The question is which biaxial strain in the (0001) plane gives LiNbO2 (P6_3/mmc) an in-plane stress of 6.1 GPa, to within 0.7 GPa. I answered it with PET-MAD-S 1.6 calculations in UPET. Runs are only available at -1.5, -0.75, +0.75 and +1.5 %.

Starting at -1.5 %: -7.2 GPa. So far the result is too low. Because more stretching needs more tensile stress, the setting moves to +0.75 %, which gives 3.3 GPa. A linear estimate from the last two runs points to about +1.35 %, so I ran the nearest setting, +1.5 %: 6.5 GPa. That meets the target of 6.1 GPa within the tolerance, so no further runs are needed.